The search here runs through 11 crystals of space group P4/mmm, looking for an entropy at 298 K of 28 J/(K·mol of atoms) within 1 J/(K·mol of atoms). Each candidate is calculated in turn with PBEsol, using VASP 6.6.1. For every candidate, the volume per atom is known from previous calculations:

| candidate | volume per atom (Å³) |
|---|---|
| TiVC2 | 9.28 |
| YScSb2 | 26.71 |
| AuPd | 15.71 |
| Sc2SbP | 21.43 |
| AlAg | 16.19 |
| Al2CuRh | 13.05 |
| RuOsSi2 | 12.52 |
| Mg4SiGe | 21.25 |
| VWSi4 | 12.95 |
| VPt | 13.77 |
| ZrInN2 | 12.46 |

Earlier results for crystals of space group P4/mmm show that those with a larger volume per atom mostly have a higher entropy at 298 K as well, which helps guide the choice.

To begin, TiVC2 is calculated. Its entropy at 298 K is 13 J/(K·mol of atoms).

Since the value is below the target, AlAg follows, its volume per atom of 16.19 Å³ being larger. It returns 37 J/(K·mol of atoms).

Going by a straight line through the last two results, the target should sit at a volume per atom of about 13.60 Å³. Next comes VPt (13.77 Å³), giving 32 J/(K·mol of atoms).

The last two points suggest, along a straight line, a volume per atom near 11.83 Å³. Among those left, ZrInN2 is closest at 12.46 Å³, and its result is 24 J/(K·mol of atoms).

A straight line through the last two results puts the target at a volume per atom of about 13.12 Å³. Of the candidates left, Al2CuRh comes nearest (13.05 Å³), and it gives 28 J/(K·mol of atoms).

This crystal fits, and the search ends here.